**Screening point defects in crystals that contain zirconium for a target substitution energy**

Which of 12 point defects in crystals that contain zirconium has a substitution energy of 5.4 eV, within 0.3 eV? We calculated the substitution energy with PBEsol in VASP 6.6.1, one candidate at a time. For each candidate, the change in volume per atom is already available from earlier calculations and is given in the table below.

| candidate | crystal structure | defect | change in volume (%) |
|---|---|---|---|
| ZrTi3Si8 | Cm | Nb-doped, cell of 24 atoms | 0.5 |
| Ba2ZrSnO6 | P4/mmm | Sc-doped, cell of 30 atoms | 1.2 |
| ZrTiN | Pmn2_1 | O-doped, cell of 24 atoms | -0.1 |
| ZrHfN2 | P4/mmm | As-doped, cell of 32 atoms | 4.3 |
| Li2ZrWO6 | R3 | Nb-doped, cell of 40 atoms | 0.6 |
| ZrTa4C5 | R-3m | Nb-doped, cell of 40 atoms | -0.7 |
| ZrCr2 | cubic Laves | Y-doped, cell of 24 atoms | 1.0 |
| Zr2TaNbN4 | Pmm2 | Ti-doped, cell of 32 atoms | -0.5 |
| ZrTiO4 | P2/c | Bi-doped, cell of 24 atoms | 3.9 |
| Zr3TiN4 | P4/mmm | P-doped, cell of 32 atoms | 3.5 |
| Zr2Si | I4/mcm | As-doped, cell of 24 atoms | 0.2 |
| Zr2Ag | I4/mmm | Au-doped, cell of 27 atoms | -0.1 |

Earlier results for point defects in crystals that contain zirconium show that those with a larger change in volume per atom mostly have a higher substitution energy. This trend was used to guide the choice among the candidates. We began with Y-doped ZrCr2, for which the substitution energy is 1.5 eV. Since the result is too low, P-doped Zr3TiN4, whose change in volume per atom is larger at 3.5 %, was calculated next, giving 3.8 eV. As the result falls short of the target, we turned to a crystal with a larger change in volume per atom, namely As-doped ZrHfN2 (4.3 %), which yields 5.3 eV. As this value matches the target within the tolerance, the search ends with this crystal, after three runs in total.